The search seeks, among 12 crystals of space group Amm2, one with a mean nearest-neighbour distance of 2.56 Å to within 0.02 Å, calculating each candidate in turn with r2SCAN in VASP 6.6.1. For each candidate the mean atomic mass is known beforehand:

```
candidate      mean atomic mass (u)
TaPb2BiO6                        90
ZnCdCu4Ge2Se8                    76
NbWSi4                           65
Ta3Nb3Si4                        93
KYTi2O6                          32
Si7C                             26
Ga3InAsN3                        55
Cu8SbAs3                         71
TaNb4N5                          62
TiSnO3                           43
Cu5IrWMo                         99
Hf3Ti3Si4                        79
```

Among crystals of space group Amm2, a higher mean atomic mass has mostly gone with a larger mean nearest-neighbour distance in earlier results. The choice of candidates follows this rule.

TaNb4N5 is taken first and gives 2.23 Å.

Too low, so the search turns to a higher mean atomic mass, choosing Ta3Nb3Si4 (93 u), which gives 2.53 Å.

From the last two results, a linear estimate gives a mean atomic mass of about 96 u. The closest candidate left is Cu5IrWMo (99 u), which gives 2.54 Å.

This crystal meets the criterion, and the search concludes after three runs.